Using WC in SIESTA, we calculate the density of states near the Fermi level of 11 crystals of space group P6/mmm one after the other until one reaches 0.436 states/eV per atom within 0.010 states/eV per atom.

The following table gives, for every candidate, the volume per atom known from earlier calculations.

```
candidate  volume per atom (Å³)
LuB2                      10.90
LiC6                       8.73
LaFe3Sn2                  18.82
TiNbB4                     8.82
ZrNbB4                     9.62
HfNbB4                     9.47
ZrC2                       9.56
Li2Zn                     14.47
YZn5                      16.09
WSi2                      13.96
ZrB2                      10.13
```

Among crystals of space group P6/mmm, a larger volume per atom mostly goes with a higher density of states near the Fermi level, as earlier results show. The search uses this relation to choose its candidates.

1. We begin with LuB2, which gives 0.287 states/eV per atom.
2. Too low a value calls for a larger volume per atom. With 13.96 Å³, WSi2 fits, and its calculation yields 0.429 states/eV per atom.

This crystal matches the target 0.436 states/eV per atom and ends the search after two runs.